**The density of Si3Ge2SnN8 (Pm) as a function of biaxial strain in the (010) plane**

The aim is to find the biaxial strain in the (010) plane that brings the density of Si3Ge2SnN8 (Pm) to 4.469 g/cm³ within 0.020 g/cm³, using r2SCAN calculations performed in the unnamed plane-wave code. The available runs are restricted to the settings -2.4, -1.2, 0, +1.2 and +2.4 %.

The first run, at 0 %, gives 4.596 g/cm³. The last value was too high. Because stretching a crystal usually lowers its density, the search continued at +1.2 %, where the value is 4.507 g/cm³.

Since the last step did not go far enough, the setting is advanced to +2.4 %, which yields 4.420 g/cm³. Neither +1.2 % nor +2.4 %, which are neighbours among the available settings, gives a result within the tolerance, although the target of 4.469 g/cm³ lies between them. The nearest is +1.2 % with 4.507 g/cm³. Interpolating linearly, the target would be reached at about +1.7 %.